HfGe2 (fluorite): setting the volume per atom by varying the biaxial strain in the plane normal to [001]

The aim is to find the biaxial strain in the plane normal to [001] that brings the volume per atom of HfGe2 (fluorite) to 20.58 Å³, with a tolerance of 0.05 Å³. Runs were done with PBEsol in the unnamed plane-wave code. It should be kept in mind that calculations are possible at -1.7, 0, +0.78 and +3.07 % and at no other settings.

The initial run was done at 0 % and yields 21.41 Å³. Too high a value is obtained. To find the direction, a further run was made at +0.78 %, with a result of 20.57 Å³. This falls within the tolerance, so the search is complete after two runs.